Calculations with PBEsol in FLEUR were made, one candidate at a time, to find which of 12 crystals that contain nitrogen reached a band gap of 2.0 eV, within 0.1 eV.

For all candidates, the mean atomic mass had already been established. It is listed below.

| candidate | mean atomic mass (u) |
|---|---|
| ScAl3N4 (Pm-3m) | 23 |
| ScGaN2 (C2/m) | 36 |
| ZrHfMo4N6 (P-3m1) | 61 |
| Sc3BiN4 (C2/m) | 50 |
| TaVN2 (P3m1) | 65 |
| HfTi2N3 (R32) | 53 |
| Li5NCl2 (R-3m) | 15 |
| Sc2Al2GaInN6 (P4mm) | 34 |
| Zr3CN (R3m) | 60 |
| ScAlN2 (P-3m1) | 25 |
| YAl2InN4 (P2/m) | 39 |
| Sc2GaIn2N5 (R3m) | 46 |

Earlier results for crystals that contain nitrogen showed that those with a higher mean atomic mass mostly had a smaller band gap, and this guided the choice of candidates.

The first candidate was ScGaN2, whose band gap came out as 1.1 eV. To bring the value up, the search moved to a lower mean atomic mass: Li5NCl2, with 15 u, gave 2.0 eV. With this result the crystal being looked for had been found, after two runs.